Target: a density of states near the Fermi level of 0.501 states/eV per atom for TiSi2 (Cmcm), within 0.020 states/eV per atom. Variable: share of Si replaced by Sb. Method: PBEsol in VASP. Only the settings 0, 5, 12.5 and 25 % are accessible to the calculations.

At 12.5 %, the first calculation yields 0.442 states/eV per atom. The result falls short of the target, and one run gives no direction. The second run, at 0 %, yields 0.283 states/eV per atom. That step went the wrong way. The next run, at 25 %, lies on the other side and gives 0.544 states/eV per atom. Between 12.5 % and 25 % there is no further setting, and the target of 0.501 states/eV per atom lies between their two results. Neither result is within the tolerance. The best available result is 0.544 states/eV per atom for 25 %. A straight line through both results crosses 0.501 states/eV per atom at about 19.7 %.